**Tuning the Fermi velocity of Sr2N (R-3m) by strain along [0001] under uniaxial stress**

Question: at which strain along [0001] under uniaxial stress does the Fermi velocity of Sr2N (R-3m) come to 4.643 ×10⁵ m/s, within 0.010 ×10⁵ m/s? I answer it with LDA (VWN) calculations in FLEUR. Before computing the values, I relaxed the structures with PBEsol. I can only run the calculation at 0, +0.8, +1.6 and +2.4 %.

I start at 0 %. It gives 4.619 ×10⁵ m/s.

I started at one end of the available settings and the value was too low. Every remaining setting lies on one side. With +0.8 % the value is 4.679 ×10⁵ m/s.

The search ends without a match. 0 % and +0.8 % are neighbouring settings whose results bracket 4.643 ×10⁵ m/s, yet both miss the tolerance. I keep 0 % as the closest, at 4.619 ×10⁵ m/s. Interpolating linearly, 4.643 ×10⁵ m/s would be reached at about +0.32 %.